Searching crystals that contain fluorine for a given minimum direct gap

In this exercise I search 9 crystals that contain fluorine for a minimum direct gap of 7.985 eV, within 0.200 eV, calculating one candidate at a time with r2SCAN+rVV10 in the unnamed code.

The table below lists the formation energy of each candidate, taken from earlier calculations.

```
candidate	structure	formation energy (eV/atom)
Lu2Cl3F3	P-6m2	-3.056
TiTl4SnF12	P-3m1	-2.758
YCuCl2F2	P4mm	-2.600
BaZnF4	Cmc2_1	-3.447
CaF2	fluorite	-4.290
ZnPbF4	Cmc2_1	-2.606
LuCuCl2F2	P4mm	-2.544
HfTl4SnF12	P-3m1	-2.837
In2CdF4	I4/mmm	-1.992
```

For crystals that contain fluorine, a higher formation energy has mostly gone with a smaller minimum direct gap in earlier results, and this guides my choice. I start with TiTl4SnF12. The calculation gives 4.053 eV. Too low. The next candidate should have a lower formation energy, so I pick BaZnF4 (-3.447 eV/atom), which gives 5.380 eV. Since the value is too low, I move to CaF2, whose formation energy is lower at -4.290 eV/atom. The result is 8.236 eV. At this point I have to report that the search found nothing. From the rule I followed and the results collected, the formation energy of the wanted crystal should lie between -4.290 eV/atom and -3.447 eV/atom. No candidate still on my list has a formation energy in that range. For comparison, the closest result was CaF2's, 8.236 eV.